Finding the strain along [001] under uniaxial stress that gives Na2O (antifluorite) a chosen volume per atom

The aim here is to find the strain along [001] under uniaxial stress at which the volume per atom of Na2O (antifluorite) reaches 13.87 Å³, to within 0.01 Å³. This was done with calculations using PBEsol in Quantum ESPRESSO. It should be said that runs could only be carried out at -3, -2, -1 and 0 %, and no intermediate settings were considered.

The first run, at 0 %, gives 14.17 Å³.

It is known that stretching a crystal usually gives it more volume. As the result up to this point was too high, this pointed towards -2 %, which gave 13.97 Å³.

A straight line through the last two runs reaches the target at about -3.0 %. The nearest available setting is -3 %, which gives 13.88 Å³.

This is close enough to 13.87 Å³ to meet the tolerance, and so the search ended.